The pressure at which MnNi2Ge (Heusler) attains a prescribed density

The density of MnNi2Ge (Heusler) is to be brought to 8.511 g/cm³, within 0.020 g/cm³, by choosing the pressure. Calculations use PBE in GPAW 26.7.0. Only the settings 0, 2.5, 5, 7.5 and 10 GPa are available for calculation.

Starting at 0 GPa, the result is 8.312 g/cm³.

The last result was too low. The relevant physical fact is that pressure raises the density. Accordingly, 2.5 GPa was chosen next. This run gave 8.435 g/cm³.

From a straight line through the last two results, the target lies at about 4.0 GPa. The next run is at 5 GPa and gives 8.552 g/cm³.

The settings 2.5 GPa and 5 GPa are neighbours among those available. The target of 8.511 g/cm³ lies between their results. Neither result is within the tolerance. The closer one comes from 5 GPa, with 8.552 g/cm³. A straight line between the two results reaches the target at about 4.1 GPa.